I search 12 crystals of space group P3m1 for a density of states near the Fermi level of 0.552 states/eV per atom, within 0.030 states/eV per atom. Each candidate gets its own LDA calculation in PySCF. I relaxed the crystal structures beforehand with rev-vdW-DF2, a different method from the one behind these values.

The mean atomic mass is known for all candidates, as listed below.

```json
[
  {"candidate": "Ge2Pb5C3", "mean atomic mass (u)": 121.7},
  {"candidate": "Re2Te3Se", "mean atomic mass (u)": 139.0},
  {"candidate": "HfTaNbSe6", "mean atomic mass (u)": 102.9},
  {"candidate": "SiGe2C3", "mean atomic mass (u)": 34.9},
  {"candidate": "WSn2Se3S3", "mean atomic mass (u)": 83.8},
  {"candidate": "SnGeSiC", "mean atomic mass (u)": 57.9},
  {"candidate": "Ge2PbC3", "mean atomic mass (u)": 64.7},
  {"candidate": "Re2TeSe2S", "mean atomic mass (u)": 115.0},
  {"candidate": "PtWSnTe6", "mean atomic mass (u)": 140.4},
  {"candidate": "TaMoTeSe3", "mean atomic mass (u)": 106.9},
  {"candidate": "GaInSbBr", "mean atomic mass (u)": 96.6},
  {"candidate": "TaInPI", "mean atomic mass (u)": 113.4}
]
```

I let earlier results for crystals of space group P3m1 guide the choice. In those, the density of states near the Fermi level is mostly higher where the mean atomic mass is higher.

The first candidate is WSn2Se3S3, with a density of states near the Fermi level of 0.267 states/eV per atom.

Too low, so I move to a higher mean atomic mass. Re2TeSe2S has 115.0 u and comes out at 0.820 states/eV per atom.

From the last two results, a straight line gives about 99.9 u for the mean atomic mass. I take HfTaNbSe6 (102.9 u), the nearest candidate left, and get 0.477 states/eV per atom.

The linear estimate from the last two results points to a mean atomic mass of about 105.5 u. TaMoTeSe3 is nearest among those left, with 106.9 u, and comes out at 0.570 states/eV per atom.

That is within the tolerance, so this is the crystal the search was for.